Which of 14 crystals of space group Cm has a minimum direct gap of 2.878 eV, within 0.100 eV? To answer this, we calculate the minimum direct gap of one candidate after another with PBE in GPAW. The geometries were not optimized anew: they had been relaxed beforehand with r2SCAN. The known values of the mean atomic mass for the candidates are given in the following table.

```
candidate   mean atomic mass (u)
Zn2CdHgS4                   71.5
ZnCd5Se5S                   87.9
Al2InSb2As                  81.2
Cd6TeSe5                    99.7
Mg2SeS                      39.9
CdHgS2                      94.3
Zr2TiGeO8                   35.9
Ge2TeS                      76.2
Ga3AlN4                     36.5
MgZn4CdO6                   41.2
Cd5Te3Se2                  110.3
Ga2AsP                      61.3
Y3AlN4                      43.7
MgCd2Te2Se                  97.2
```

Earlier results for crystals of space group Cm show that those with a higher mean atomic mass mostly have a smaller minimum direct gap. This guides the choice of the next candidate. The first candidate is ZnCd5Se5S. Its minimum direct gap comes out as 0.677 eV. Too low a value calls for a lower mean atomic mass. The next candidate is Zr2TiGeO8, at 35.9 u, and it yields 3.012 eV. From a linear estimate based on the last two results, the target should lie at a mean atomic mass of about 38.9 u. The nearest candidate left is Mg2SeS (39.9 u), which gives 2.941 eV. For Mg2SeS we obtain 2.941 eV, which satisfies the condition. This concludes the search after three runs.